Selecting crystals that contain lead by their minimum direct gap

We sought the crystal among 9 crystals that contain lead whose minimum direct gap is 2.552 eV, within 0.060 eV. The minimum direct gap was calculated for one candidate at a time with HSE06@PBE in GPAW. Before these calculations, the structures were relaxed with rev-vdW-DF2, which is a different method.

The following table lists the mean atomic mass, which is known for every candidate.

```
candidate,mean atomic mass (u)
Zn2PbTe3 (P3m1),120
PbSnS2 (Pmc2_1),98
GePb7O8 (Cm),103
HgPbS2 (R3m),118
PbS (P6_3mc),120
GePbS3 (P2_1/c),75
SnPbF4 (P4/nmm),67
TaPb2SbO6 (Pmm2),81
Pb2SO (P-4m2),116
```

The search is guided by a trend seen in earlier results for crystals that contain lead. In these, a higher mean atomic mass is mostly accompanied by a smaller minimum direct gap. TaPb2SbO6 was calculated first and gave a minimum direct gap of 2.018 eV. With the result below the target, we turned to SnPbF4, whose mean atomic mass of 67 u is lower. It yielded 4.245 eV. From the last two results, a linear estimate puts the target at a mean atomic mass of roughly 78 u. Among those left, GePbS3 is nearest with 75 u. It yielded 2.684 eV. After three runs, no candidate met the search criterion. The values obtained, together with the selection rule, place the mean atomic mass of the sought crystal between 75 u and 81 u. No remaining untested crystal has a mean atomic mass in that range. The nearest value, 2.684 eV, was obtained for GePbS3.